Screening films with (11-20) faces for a target ionisation energy

Which of 14 films with (11-20) faces has an ionisation energy of 5.987 eV, within 0.060 eV? I calculate the ionisation energy candidate by candidate with PBEsol in VASP.

Known values of the band gap, from earlier calculations, for each candidate:

\begin{tabular}{lrrr}
\hline
candidate & crystal structure & film & band gap (eV) \\
\hline
ZnCdSe2(11-20) & R3m & 6.2 Å & 1.66 \\
NaBiSe2(11-20) & R3m & 9.8 Å & 1.34 \\
SiSn(11-20) & wurtzite & 4.2 Å, H-capped & 2.64 \\
Cd2Pb3Te2S3(11-20) & R3m & 6.3 Å & 0.31 \\
ZrHgS3(11-20) & R-3c & 9.9 Å & 1.03 \\
Cd2H2BrClO2(11-20) & P3m1 & 7.4 Å & 2.80 \\
CdHg2Te3(11-20) & P3m1 & 4.6 Å & 1.49 \\
Cd2SeS(11-20) & P3m1 & 6.3 Å & 1.89 \\
Al2InBP4(11-20) & P3m1 & 9.4 Å & 0.87 \\
Pb2SeS(11-20) & P3m1 & 7.6 Å & 1.55 \\
CdSiTeC(11-20) & R3m & 7.8 Å & 0.74 \\
TiSiC2(11-20) & P6\_3mc & 7.9 Å & 0.89 \\
B3BiSbAs(11-20) & P3m1 & 7.3 Å & 0.15 \\
NbSi3C4(11-20) & R3m & 6.3 Å & 0.24 \\
\hline
\end{tabular}

I guide the choice by a trend seen in earlier results for films with (11-20) faces: those with a larger band gap mostly have a higher ionisation energy.

My first calculation is for B3BiSbAs(11-20). It gives 4.634 eV.

The value is below the target. I move to ZnCdSe2(11-20), whose band gap is larger (1.66 eV), and obtain 5.658 eV.

A straight line through the last two results puts the target at a band gap of about 2.15 eV. Among the remaining candidates, Cd2SeS(11-20) comes nearest (1.89 eV). It gives 5.953 eV.

With this crystal the target is met, and I end the search after three runs.